### Matching a required Young's modulus within a set of crystals of space group Amm2 that contain phosphorus

This record covers a search among 9 crystals of space group Amm2 that contain phosphorus for a Young's modulus of 92.97 GPa within 10.00 GPa. The Young's modulus of each candidate was calculated individually, using PET-OMat-S in UPET.

From earlier calculations, the formation energy was available for every candidate:

```
candidate,formation energy (eV/atom)
TaNb2WP4,-0.8243
AlGa3SbAsP2,-0.3392
TaW2MoP4,-0.5983
Sr4In2PN,-0.5880
Al4SbAs2P,-0.3885
Mn3CoNi2P3,-0.5980
TaCr2WP4,-0.5229
Al4AsP3,-0.5874
Li4P3C2N,-0.2119
```

The choice was guided by earlier results for crystals of space group Amm2 that contain phosphorus, among which a higher formation energy mostly went with a lower Young's modulus. The initial candidate, TaW2MoP4, yielded a Young's modulus of 332.54 GPa. To bring the value down, a higher formation energy was needed. Li4P3C2N, at −0.2119 eV/atom, was calculated and returned 17.88 GPa. The last two results, joined by a straight line, indicated a formation energy of roughly −0.3041 eV/atom. The next candidate was AlGa3SbAsP2 (−0.3392 eV/atom), giving 96.45 GPa. The result met the target of 92.97 GPa within the tolerance, so this was the crystal being sought.